The target is a mean nearest-neighbour distance of 2.0164 Å for Hf2NbVO8 (Cmm2), within 0.0010 Å. The corresponding strain along [100] under uniaxial stress is located by a sequence of PET-OMat-S calculations in UPET. The set of settings at which runs are possible is limited to -3, -2, -1 and 0 %.

A first calculation at -3 % gives 2.0089 Å. The current value is too low. It is known that stretching a crystal usually moves its atoms apart. The search therefore moves to -2 %, which yields 2.0171 Å.

With this result inside the tolerance, the search ends. From interpolation between the calculated points, a value of exactly 2.0164 Å corresponds to about -2.09 %.